This memo describes a search among 10 sheets that contain molybdenum for a crystal whose effective hole mass is 0.484 mₑ, within 0.005 mₑ. Each candidate is calculated in turn with GLLB-SC in GPAW. Before these calculations, the structures were relaxed with r2SCAN.

Earlier calculations give the band gap of each candidate, as listed below.

| candidate | band gap (eV) |
|---|---|
| Mo2TeSe2S | 1.875 |
| Mo2TeSe3 | 1.833 |
| WMoTeSe3 | 1.889 |
| WMoSe2S2 | 2.130 |
| WMoTe2Se2 | 1.766 |
| Mo4TeSe4S3 | 1.959 |
| WMo3Se6S2 | 2.014 |
| W3MoSe6S2 | 2.066 |
| W3MoTe2Se6 | 1.838 |
| MoSeS | 2.072 |

The selection is guided by a trend seen in earlier results for sheets that contain molybdenum: a larger band gap mostly comes with a smaller effective hole mass.

1. First, Mo4TeSe4S3 is calculated, giving 0.603 mₑ.
2. Since the value is too high, the next choice is WMoSe2S2, with a larger band gap of 2.130 eV. The result is 0.481 mₑ.

The result lies within the tolerance, which makes this the crystal the search set out to find.